Calculations with Tersoff, performed in LAMMPS 22 Jul 2025, are used to determine the strain along [001] under uniaxial stress at which SiGe (Pm) attains a maximum zone-centre phonon frequency without LO shift of 506.71 cm⁻¹, to within 0.50 cm⁻¹. The set of settings at which calculations were possible is limited to -3, -2, -1 and 0 %.

The search begins at 0 %, where the value obtained is 503.45 cm⁻¹. A value that is too low at an extreme setting leaves only one direction open. Accordingly, -2 % was examined next, and it gave 510.06 cm⁻¹. The last two results, joined by a straight line, indicate a setting of about -1.0 %. The next run uses the closest available value, -1 %, and gives 506.79 cm⁻¹. Since this agrees with the target of 506.71 cm⁻¹ to within the tolerance, the search concludes after three runs.